The question is which of 11 films with (110) faces has an electron affinity of 2.5 eV, within 0.1 eV. The electron affinity is calculated with SCAN in VASP 6.6.1, one candidate at a time. The geometries come from a prior relaxation with PBE.

The following table gives the band gap of the candidates. These values come from earlier calculations.

```
candidate	crystal structure	film	band gap (eV)
TiSnO4(110)	I4_1md	9.5 Å	2.751
RbKIBr(110)	P4/mmm	14.1 Å	4.601
GaAs(110)	zinc blende	12.2 Å	1.005
LaOF(110)	half-Heusler	10.2 Å	4.250
CsCl(110)	rock salt	22.5 Å	4.849
Sn4PbTe5(110)	I4/mmm	12.9 Å	0.580
AlCuS2(110)	I-42d	9.4 Å	1.716
YN(110)	rock salt	8.7 Å	0.200
MgSiN2(110)	I-42d	9.8 Å	2.993
RbNaICl(110)	P4mm	6.5 Å	4.722
AlN(110)	zinc blende	4.7 Å	1.944
```

Among films with (110) faces, a larger band gap mostly goes with a smaller electron affinity. Earlier results show this. The search uses it as a guide.

The first candidate is GaAs(110). Its electron affinity comes out as 4.1 eV. Too high. The next pick is TiSnO4(110), whose band gap is larger, at 2.751 eV. It gives 5.4 eV. Against expectation, TiSnO4(110) moved the result away from the target. The band gap does not explain everything. Since the value is too high, RbNaICl(110) follows. Its band gap of 4.722 eV is larger. The calculation gives 1.5 eV. The target should lie near a band gap of 4.217 eV, by a straight line through the last two results. LaOF(110) has 4.250 eV, the nearest value left. The calculation gives 0.7 eV. LaOF(110) did not bring the result closer. The band gap is only a rough guide. Since the value is too low, MgSiN2(110) follows. Its band gap of 2.993 eV is smaller. The calculation gives 2.5 eV. Its value meets the target of 2.5 eV within the tolerance. The search stops with this crystal.